The aim here is to find the pressure at which the volume per atom of LaAgSO (P3m1) reaches 21.33 Å³, within 0.02 Å³. Calculations with PBEsol in GPAW 26.7.0 provide the answer. Runs are available at 0, 0.5, 1 and 1.5 GPa and at no other settings.

The search begins at 1.5 GPa, where the result is 21.10 Å³. So far the result is too low. Physics offers a guide here: pressure lowers the volume per atom. Following that hint, the next run uses 1 GPa and yields 21.22 Å³. Fitting a straight line to the last two points puts the target near 0.54 GPa. At 0.5 GPa, the nearest setting available, the result is 21.34 Å³. With 21.34 Å³ at 0.5 GPa, the target is met, and the search ends after three runs.